Here we search for the biaxial strain in the (001) plane that gives TiSiO4 (I-4) a band gap of 4.116 eV, with a tolerance of 0.004 eV, by running PBEsol calculations in GPAW 26.7.0. Runs are available at -1, 0, +1 and +2 % and at no other settings.

A first calculation at 0 % yields 4.107 eV.

Since the value is too low and one run gives no direction, we probe at +1 %. This gives 4.032 eV.

The last step took us further from the target, so we try −1 %, on the other side. It gives 4.117 eV.

This result is close enough to the target, so the search stops after three runs.